Search among crystals of space group R-3m that contain molybdenum for a crystal with a given bulk modulus

Calculations with PET-OMat-S in UPET 0.3.1 were run on one candidate at a time to find which of 13 crystals of space group R-3m that contain molybdenum had a bulk modulus of 224.6 GPa, within 3.0 GPa. Values of formation energy for each candidate, taken from earlier calculations, were as follows.

```
candidate   formation energy (eV/atom)
Nb6MoN7                         -0.786
Zr3Mo2N5                        -1.167
TiMoN2                          -0.981
ZrMn2Ru4Mo                      -0.099
Ta2Co9Mo                        -0.184
Nb2CrMo3                         0.079
CrMoC2                           0.121
In2FeCu4Mo                       0.273
Ti3Mo2N5                        -1.146
Nb2Mo3                          -0.094
Ru4Mo3                           0.129
Hf3Mo2N5                        -1.186
TaAlW2Mo4                       -0.068
```

The choice was guided by earlier results for crystals of space group R-3m that contain molybdenum: in most of them, a higher formation energy came with a lower bulk modulus. Starting with Nb2CrMo3, the result was 208.6 GPa. The value was too low. The search moved to a lower formation energy with ZrMn2Ru4Mo (-0.099 eV/atom), which gave 209.1 GPa. The result was below the target, so the next candidate had a lower formation energy. This was Ta2Co9Mo (-0.184 eV/atom), which gave 223.3 GPa. This crystal was accepted as the one sought, which ended the search.